We want to find the share of Ta replaced by Hf at which TaC (rock salt) has a volume per atom of 11.589 Å³, give or take 0.070 Å³. To get there we run PBE calculations in VASP 6.6.1. Keep in mind that runs are possible only at 0, 33.3, 66.7 and 100 %, and at no other setting.

We begin at 0 %, which gives 11.230 Å³.

Since the first run sat at one end of the range and its value was already too low, there is only one direction left to go. So we move to 33.3 %, which gives 11.599 Å³.

That is within the tolerance, and the search stops after two runs.